Among 15 elemental crystals, we look for a Debye temperature of 719 K. Anything within 20 K will do. The Debye temperature comes from LDA calculations in VASP 6.6.1, done for one candidate after another. The table below lists the volume per atom for each candidate. These values come from earlier calculations.

```
candidate     volume per atom (Å³)
Ag (fcc)                      16.0
Zr (P6/mmm)                   21.6
Fe (hcp)                       9.6
Mn (fcc)                      10.1
V (bcc)                       12.6
Se (P3_221)                   23.0
Sn (diamond)                  34.0
Ni (fcc)                      10.0
Tc (fcc)                      13.9
Si (I4/mmm)                   20.9
Si (diamond)                  19.8
Au (fcc)                      16.7
Pt (fcc)                      14.9
Y (hcp)                       29.9
Cu (fcc)                      11.0
```

We can use a trend seen in elemental crystals. Those with a larger volume per atom mostly have a lower Debye temperature. Our first calculation is for Sn. It gives 206 K. Since the value is too low, a crystal with a smaller volume per atom is chosen next. This is Tc, with 13.9 Å³, and it gives 499 K. With the result below the target, the search moved to Ni, whose volume per atom is smaller at 10.0 Å³, and obtained 520 K. To bring the value up, the next candidate has a smaller volume per atom: Fe (9.6 Å³). The result is 726 K. So this is the crystal that matches the target of 719 K. The search ends.